The question is at what thickness of a film with (110) faces the band gap of HgTe (zinc blende) equals 0.666 eV, give or take 0.020 eV. Each run is a PBE calculation in VASP. The available settings are 7.1, 9.4, 11.8 and 14.1 Å, and no others.

A first run at 11.8 Å comes out at 0.345 eV.
That is too low. One run alone does not tell which way to go, so the next is at 14.1 Å. It gives 0.263 eV.
That step made things worse. Going the other way, to 7.1 Å, gives 0.699 eV.
Since the target falls between 7.1 Å and 11.8 Å, we try 9.4 Å, in between, and get 0.658 eV.
That is within the tolerance, so the search stops here.

The table below lists every run so far, earliest first.

```
thickness (Å)	band gap (eV)
11.8	0.345
14.1	0.263
7.1	0.699
9.4	0.658
```